**Finding the share of Ge replaced by Si that gives BaGe2 (I4_1/amd) a wanted density**

The task: find the share of Ge replaced by Si at which BaGe2 (I4_1/amd) has a density of 4.287 g/cm³, to within 0.080 g/cm³. Each run is a PET-MAD-S 1.6 calculation in UPET 0.3.1. The choice is limited to 0, 25, 50, 75 and 100 %, the only settings at which runs can be made.

At 75 %, the first result is 4.532 g/cm³. That is too high, and one run does not show which way to go, so we try 50 %. It gives 4.896 g/cm³. Draw a straight line through the last two results: it hits the target near 92 %. The nearest setting we can use is 100 %, and it gives 4.138 g/cm³. No setting hits the target. The neighbours 75 % and 100 % give results on either side of 4.287 g/cm³, but neither is within the tolerance. The closer one is 100 %, with 4.138 g/cm³. A straight line between the two reaches 4.287 g/cm³ at about 91 %.